For Sr2ZrO4 (I4/mmm), we searched for the pressure that brings the volume per atom to 14.97 Å³, allowing a deviation of 0.09 Å³, using PBEsol as implemented in Quantum ESPRESSO 7.5. Runs are available at 0, 4, 8 and 12 GPa and at no other settings.

The first run, at 0 GPa, gives 15.23 Å³.

The value so far is too high. Since pressure lowers the volume per atom, the next run moved to 4 GPa, which gave 14.79 Å³. No available setting meets the tolerance. The target of 14.97 Å³ lies between the results for the neighbouring settings 0 GPa and 4 GPa, but neither is close enough. The nearer of the two is 4 GPa, at 14.79 Å³, and a straight line between the two results reaches the target at about 2.4 GPa.